### Screening crystals of space group P3m1 by bulk modulus

The task: find, among 15 crystals of space group P3m1, a crystal whose bulk modulus equals 175.77 GPa to within 9.00 GPa. MACE-MPA-0 calculations in MACE handle one candidate at a time. We start from the mean nearest-neighbour distance of the candidates, which earlier calculations provide and the following table shows.

```
candidate   mean nearest-neighbour distance (Å)
GaCuSO                                    2.140
TaCrWP3                                   2.384
Zn2BeHgS4                                 2.291
CdHgSeS                                   2.616
ZrHf2TaN4                                 2.244
NaLiS2                                    2.464
Al3CoAg                                   2.481
YZr2Ti                                    3.076
HfV2CN2                                   2.114
TaVCN                                     2.135
Mg2Zn3CdS6                                2.399
WMoSi2C4                                  1.923
NbCrN2                                    1.921
Al2GaCo2                                  2.425
Al3SbAs2                                  2.502
```

We let earlier results guide the choice: for crystals of space group P3m1, the bulk modulus is mostly lower where the mean nearest-neighbour distance is larger.

A first calculation for CdHgSeS yields 43.39 GPa.

The result falls short of the target. Next comes GaCuSO, whose mean nearest-neighbour distance is smaller at 2.140 Å, and it yields 81.22 GPa.

That is too low, so we take a crystal with a smaller mean nearest-neighbour distance: NbCrN2, with 1.921 Å. It gives 182.02 GPa.

The result satisfies the target 175.77 GPa, so the search ends here. It takes three runs.